The task is to find the pressure that gives CoSi2 (fluorite) a Fermi velocity of 8.142 ×10⁵ m/s, to within 0.007 ×10⁵ m/s. The Fermi velocity is calculated with r2SCAN in Quantum ESPRESSO. A separate relaxation with PBEsol supplied the crystal structures. Calculations can be run only at the settings 0, 1.5, 3 and 4.5 GPa.

The first run, at 0 GPa, gives 7.997 ×10⁵ m/s. The opening run sat at one end of the range of settings. Its value is too low. This leaves only the settings on one side. The search continues with 3 GPa, which yields 8.093 ×10⁵ m/s. The last two runs define a straight line. It meets the target at roughly 4.5 GPa, so the next run is at 4.5 GPa. The value is 8.139 ×10⁵ m/s. This value is close enough to the target of 8.142 ×10⁵ m/s. No further run is needed.